**Setting biaxial strain in the (10-10) plane for a target mean nearest-neighbour distance in GaInCu2O4 (P-3m1)**

Which biaxial strain in the (10-10) plane gives GaInCu2O4 (P-3m1) a mean nearest-neighbour distance of 1.9137 Å? The tolerance is 0.0020 Å. Runs with PET-MAD-S 1.6 in UPET 0.3.1 settle this. Runs are available only at the following settings: -2, -1, 0, +1 and +2 %.

Run one is at 0 %. It gives 1.9056 Å. The result up to now is too low. The relevant fact is that stretching a crystal usually moves its atoms apart. This points toward +2 %. At +2 % the value is 1.9244 Å. A linear estimate from the last two runs puts the target near +0.9 %. The run is made at +1 %, the closest setting. The result is 1.9148 Å. The result matches the target of 1.9137 Å within the tolerance. The search stops after three runs.